We are looking among 11 crystals that contain gallium for one with a band gap of 0.328 eV, give or take 0.080 eV. Candidates are calculated one by one with PBE in CP2K 2026.2. All structures used here come from an earlier relaxation with PBEsol. We already have the mean atomic mass for all candidates, as shown in the table.

```
candidate,structure,mean atomic mass (u)
Ga2InAsP2,Imm2,65
YSc2Ga2N5,I-4m2,39
CeGa2Co2,I4/mmm,79
GaInO3,R32,47
YAl4Ga4InN10,Pm,37
ScGaSi2O7,C2,26
YGaTl2Se4,P2/m,110
Ga2Fe3Mo3,R-3m,74
AlGa4Sb5,I-4,91
LaAlGa2S6,P4/mmm,50
YGa5N6,P2/m,43
```

Earlier work on crystals that contain gallium gives a useful rule of thumb: higher mean atomic mass, mostly smaller band gap. That is what steers the next pick.

First up is ScGaSi2O7, with a band gap of 4.199 eV.

Too high. Next is YGaTl2Se4, whose mean atomic mass is higher at 110 u, and it gives 0.000 eV.

The result is below target, so a lower mean atomic mass is called for. AlGa4Sb5 has 91 u and comes out at 0.381 eV.

The search is done, since this crystal is the match. Total: three runs.